In this example, the question is at which biaxial strain in the (001) plane the in-plane stress of Cu3PS4 (Pm) reaches −1.76 GPa, within 0.20 GPa. To answer it, we run calculations with PET-OMAD-S in UPET. In this tutorial, the only settings we can run are -1.6, -0.8, +0.8 and +1.6 %.

As a first run, we take −1.6 %. This gives −2.28 GPa.

So far the value is too low. Since more stretching needs more tensile stress, the next setting should lie on the side this points to, so we try −0.8 %. It gives −1.13 GPa.

Since −1.6 % and −0.8 % are neighbouring settings and their results lie on opposite sides of −1.76 GPa, there is nothing in between to try, and neither result is within the tolerance. The best we can report is −1.6 %, with −2.28 GPa. Linear interpolation between the two gives about −1.24 % as the point where the target would be reached.